We want to find the biaxial strain in the (001) plane at which TaW6 (C2/m) has a volume per atom of 15.49 Å³, to within 0.03 Å³. The calculations are done with r2SCAN in the unnamed code. No settings other than -3.6, -2.4, -1.2 and 0 % can be used for a run.

We begin with 0 %, which yields 16.15 Å³. Known from physics: stretching a crystal usually gives it more volume. With the current value too high, the search moves to −2.4 % and obtains 15.69 Å³. A straight line through the last two runs reaches the target at about −3.4 %. The nearest available setting is −3.6 %, which gives 15.49 Å³. This lies within the tolerance around the target of 15.49 Å³, so the search ends after three runs.